I want the band gap of Cd4TeSe3 (P3m1) to come to 0.603 eV, within 0.010 eV, and I search for the strain along [0001] under uniaxial stress that achieves this with r2SCAN calculations in the unnamed code. You can choose among -3, -1.5, 0, +1.5 and +3 %, since these are the settings at which runs can be done.

Starting at 0 %, I obtain 0.562 eV. I am below the target and do not yet know in which direction to go. At +3 % I get 0.397 eV.

That step moved away from the target, so I switch to the other side, at -1.5 %. It gives 0.634 eV. No setting reaches the target within the tolerance. The neighbouring settings -1.5 % and 0 % give results on either side of 0.603 eV, but neither is close enough. The closest is -1.5 %, with 0.634 eV. A straight line between the two results reaches 0.603 eV at about -0.9 %.